The question here is at which share of Ru replaced by Ir the density of states near the Fermi level of Ru (hcp) reaches 0.627 states/eV per atom, within 0.004 states/eV per atom. We answer it with calculations using HSEsol+SOC in the unnamed code. Calculations are available only at the following settings: 0, 25, 50, 75 and 100 %.

The search begins with a run at 0 %. The result is 0.617 states/eV per atom.

The first run was made at an extreme setting, and the result was below the target. Only one side of the range is left to try. With 50 % the value is 0.724 states/eV per atom.

With the target somewhere between the results at 0 % and 50 %, the next run goes to 25 % and gives 0.628 states/eV per atom.

This is within the tolerance, so the search stops here.